**Which of the crystals that contain zinc has the required minimum optical phonon frequency**

Our task is to find, among 11 crystals that contain zinc, a crystal whose minimum optical phonon frequency equals 26 cm⁻¹ within 3 cm⁻¹. Calculations with PET-OMat-S in UPET 0.3.1 are carried out for one candidate at a time.

We begin from the values of bulk modulus found in earlier calculations, which are given for each candidate in the table.

| candidate | structure | bulk modulus (GPa) |
|---|---|---|
| ZnHg2Te3 | C2 | 16 |
| HfZn2Al | P4/mmm | 102 |
| TiZnIn2N4 | P-6m2 | 134 |
| ZnFe2Co4Si | R-3m | 203 |
| Mg3ZnSe4 | P-43m | 47 |
| Hf2MnZnO6 | R3 | 145 |
| Ti4ZnSiC2 | P-6m2 | 136 |
| ZnSiSbP | Pmm2 | 62 |
| Nb3ZnNi | I4mm | 155 |
| Mg2ZnPd | P4/mmm | 65 |
| MgZn3CdS5 | R3m | 61 |

Among crystals that contain zinc, a higher bulk modulus has mostly gone together with a higher minimum optical phonon frequency in earlier results. We use this tendency to choose among the candidates.

The search starts at Ti4ZnSiC2, whose calculated minimum optical phonon frequency is 90 cm⁻¹. As the result is too high, we proceed to ZnHg2Te3, whose bulk modulus of 16 GPa is lower. The calculation gives 24 cm⁻¹. This meets the requirement, and the search is complete after two runs.